The aim was to find the thickness of a film with (001) faces at which the mean nearest-neighbour distance of ScN (rock salt) reached 2.185 Å, within 0.001 Å. Calculations with LDA in the unnamed plane-wave code were used. Runs were possible only at 6.8, 11.3, 15.8 and 20.3 Å.

Run 1 was made at 15.8 Å and gave 2.178 Å.
Since the result was too low and the direction was not yet known, a run at 20.3 Å was added. It returned 2.185 Å.
The result fell inside the tolerance, so no further runs were made. The search took two runs.